Search for a prescribed bulk modulus among crystals that contain tungsten

Which of 8 crystals that contain tungsten has a bulk modulus of 39.5 GPa, within 0.8 GPa? We calculate the bulk modulus one candidate at a time with rev-vdW-DF2 in Quantum ESPRESSO. Each candidate's mean nearest-neighbour distance, taken from earlier calculations, is listed in the table.

```
candidate	structure	mean nearest-neighbour distance (Å)
WS2	R3m	2.4171
WTe2	R3m	2.7431
WMoSe4	P-6m2	2.5356
WMoTe2Se2	P-6m2	2.6456
W3Se5S	Cm	2.4868
TaWTe4	P-6m2	2.7756
WSe2	R3m	2.5437
WS2	Pa-3	2.4214
```

Guided by earlier results, in which crystals that contain tungsten with a larger mean nearest-neighbour distance mostly show a lower bulk modulus, the search proceeds accordingly.

We start with WSe2, whose bulk modulus comes out as 49.6 GPa.

The value is too high. WMoTe2Se2, with a larger mean nearest-neighbour distance (2.6456 Å), gives 46.7 GPa.

Since the value lies above the target, we turn to WTe2, whose mean nearest-neighbour distance is larger at 2.7431 Å. It gives 39.6 GPa.

This crystal fulfils the requirement, and the search is complete after three runs.